A target ionisation energy among films with (001) faces

The task is to find, among 10 films with (001) faces, a crystal whose ionisation energy is 7.234 eV to within 0.100 eV. I run LDA calculations in CP2K for one candidate after another.

The table shows the mean nearest-neighbour distance of the candidates, taken from earlier calculations.

```
candidate,crystal structure,film,mean nearest-neighbour distance (Å)
TiO2(001),Pbcn,9.8 Å,1.8176
RbI(001),–,"8 Å, Rb at the surface",3.4932
SnO2(001),Fd-3m,4.5 Å,2.0221
YN(001),–,"7 Å, Y at the surface",2.3170
Ti2C(001),Fd-3m,4.3 Å,2.0608
Ti2SO3(001),–,"9 Å, S at the surface",1.8862
AlN(001),rock salt,12.2 Å,1.9941
Zr3Si3S4O8(001),–,"8 Å, S at the surface",1.8315
NaAsClF5(001),–,"8 Å, Cl at the surface",1.8657
KCl(001),rock salt,18.7 Å,3.0388
```

I choose the next candidate using a trend from earlier results: in films with (001) faces, a larger mean nearest-neighbour distance mostly comes with a lower ionisation energy.

1. I begin the search with SnO2(001) and obtain an ionisation energy of 6.797 eV.
2. Since the value is too low, I choose a crystal with a smaller mean nearest-neighbour distance, namely NaAsClF5(001) at 1.8657 Å. Its result is 8.060 eV.
3. From the last two results, a straight line suggests a mean nearest-neighbour distance near 1.9680 Å. I take AlN(001), the nearest of those left at 1.9941 Å, and obtain 4.939 eV.
4. Fitting a straight line through the two latest results, I estimate a mean nearest-neighbour distance of about 1.8997 Å. No remaining crystal is closer than Ti2SO3(001), with 1.8862 Å, which gives 7.179 eV.

This is the crystal I was looking for, so the search ends here.